On the share of Se replaced by S needed for a given density in Zn4TeSe3 (Amm2)

For Zn4TeSe3 (Amm2), the aim is a density of 5.38 g/cm³, within 0.04 g/cm³, and the share of Se replaced by S needed for it is sought through calculations with PET-MAD-S 1.6 in UPET. Runs could be performed at 0, 33.3, 66.7 and 100 % and at no other settings.

Starting at 100 %, the value obtained is 4.63 g/cm³.

With the first run placed at the extreme end of the range and its result too low, the search could only move in one direction. 66.7 % was therefore tried next, giving 4.91 g/cm³.

A straight line through the last two runs reaches the target at about 11 %. The nearest available setting is 0 %, which gives 5.38 g/cm³.

Since this is within the tolerance of the target value, the search was complete after three runs.